## Searching crystals that contain zinc for a target band gap

Which of 14 crystals that contain zinc has a band gap of 0.59 eV, within 0.10 eV? The band gap is calculated for one candidate at a time with PBEsol+U in Quantum ESPRESSO. The geometries come from a prior relaxation with PBE.

The candidates and their known mean atomic masses:

```
candidate            mean atomic mass (u)
MgZnTe2 (P3m1)                         86
Mg3ZnO4 (Pm-3m)                        25
MgZnSiGeO6 (R3)                        29
Cs2CaZnBr6 (Fm-3m)                     85
ZnHgS2 (P3m1)                          83
MgZnSi2O6 (R3)                         24
MnZnCd2Te4 (Cm)                       107
CsRbCaZnBr6 (F-43m)                    80
ZnCdO2 (Pmc2_1)                        52
MgZnO2 (Pmc2_1)                        30
Mg2Zn3O5 (R3m)                         32
MgZn2CdO4 (Pm)                         41
ZnSnO2 (P3m1)                          54
MgZnO2 (P3m1)                          30
```

Earlier calculations on crystals that contain zinc show mean atomic masses and band gaps mostly moving in opposite directions: a higher mean atomic mass tends to come with a smaller band gap. The search relies on this.

1. Mg2Zn3O5 is calculated first and gives 1.65 eV.
2. Since the value exceeds the target, we pick ZnSnO2, with a higher mean atomic mass of 54 u. Its result is 0.66 eV.

With this result, the crystal fits the target of 0.59 eV, and no further candidates are needed. The search took two runs.